A target band gap among crystals of two elements

Which of 13 crystals of two elements has a band gap of 4.87 eV, within 0.20 eV? We calculate the band gap for one candidate at a time with LDA in GPAW with local orbitals. Before these calculations, each structure was relaxed with r2SCAN+D3(BJ). The table gives the known mean atomic mass of each candidate.

```
candidate    structure  mean atomic mass (u)
InS                R3m                 73.44
H2S             P4_2nm                 11.36
InSe               R3m                 96.90
HfSe2        CdI2 type                112.14
TeCl2           rutile                 66.17
CuBr2             C2/m                 74.45
HgF        zinc blende                109.79
HCl               I4mm                 18.23
SnS2              Ibam                 60.94
HgF           wurtzite                109.79
As2Te3            Pnma                106.53
H2Se            P4_2nm                 27.00
TiSe2           P6_3mc                 68.60
```

Earlier results on crystals of two elements show mean atomic mass and band gap moving in opposite directions in most cases. So a higher mean atomic mass points to a smaller band gap. Starting with TiSe2, we obtain 0.00 eV. Since the value is too low, the next candidate has a lower mean atomic mass. That is HCl, with 18.23 u. Its result is 4.90 eV. That matches the target of 4.87 eV. The search ends here.